The target is a density of states near the Fermi level of 0.83 states/eV per atom ± 0.03 states/eV per atom. Among 10 crystals that contain titanium, candidates are calculated one by one using PBE (VASP).

The volume per atom of the candidates, known from previous calculations, is listed below.

```
candidate	volume per atom (Å³)
TiInH2O4 (Pm)	9.66
Ti4AlCdC2 (P-6m2)	14.57
Hf2TiVN4 (Cmmm)	10.68
TiCu (WC type)	14.53
TiW (R-3m)	16.62
TiTaNb2N4 (R3m)	10.51
TiNbAl6 (Cmmm)	15.97
TiAlNiIr (P4mm)	13.72
TiCoNiCu (P4mm)	12.23
Ti4AlN5 (C2/m)	9.39
```

For crystals that contain titanium, a higher density of states near the Fermi level is mostly found together with a larger volume per atom, according to earlier results. Candidates are chosen accordingly.

The first candidate, TiW, gives a density of states near the Fermi level of 1.51 states/eV per atom.

Since the result is too high, the next candidate has a smaller volume per atom. TiCoNiCu, with 12.23 Å³, gives 0.44 states/eV per atom.

A straight line through the last two results places the target at a volume per atom of about 13.83 Å³. The closest remaining candidate is TiAlNiIr (13.72 Å³), which gives 0.84 states/eV per atom.

This crystal meets the criterion. The search ends after three runs.